### Finding the biaxial strain in the (111) plane at which MgO (rock salt) attains a chosen shear modulus

Using PBEsol in Quantum ESPRESSO 7.5, I searched for the biaxial strain in the (111) plane at which the calculated shear modulus of MgO (rock salt) equals 147 GPa to within 1 GPa. Calculations can be carried out only at the following settings: -3.6, -2.4, -1.2 and 0 %.

I began at -2.4 % and obtained 140 GPa. The result is too low, but one point cannot show the direction of change, so I added a run at 0 %. This gave 125 GPa. A straight line through the last two runs reaches the target at about -3.5 %. The nearest available setting is -3.6 %, which gave 147 GPa. The result agrees with the target within the tolerance, and the search was complete after three runs.